The biaxial strain in the (001) plane at which the Fermi velocity of TaVF (Cm) reaches 3.13 ×10⁵ m/s, within 0.02 ×10⁵ m/s, is sought by calculations with PBEsol in SIESTA. No settings other than 0, +1, +2 and +3 % were considered in the runs.

The search is started at +2 %, which gives 3.25 ×10⁵ m/s.
Too high a value is obtained, so a second run is made at +3 % to establish the direction. The result is 3.12 ×10⁵ m/s.
This is within the tolerance, and the search is ended.